For LaNi3 (R-3m), we searched for the biaxial strain in the (0001) plane that brings the volume per atom to 14.46 Å³, allowing a deviation of 0.02 Å³, using PBEsol as implemented in VASP. Runs are available at -1, -0.5, 0, +0.5 and +1 % and at no other settings.

The first run, at 0 %, gives 14.62 Å³. The value so far is too high. Since stretching a crystal usually gives it more volume, the next run moved to -0.5 %, which gave 14.54 Å³. A straight line through the last two runs reaches the target at about -1.00 %. The nearest available setting is -1 %, which gives 14.46 Å³. This is close enough to 14.46 Å³ to satisfy the tolerance, and the search stops at this point.